Goal: find the biaxial strain in the (0001) plane at which MoSe2 (P6_3/mmc) has a density of 6.50 g/cm³, within 0.03 g/cm³. We use PET-MAD-S 1.6+D3(BJ) calculations in UPET 0.3.1. Values are available at -3, -1.5, 0, +1.5 and +3 %. Other settings have no entries.

The search begins at 0 %, with a result of 6.78 g/cm³. Because stretching a crystal usually lowers its density, a value that is too high calls for a move to +3 %. The run with +3 % gives 6.51 g/cm³. This is close enough to 6.50 g/cm³. The search is complete.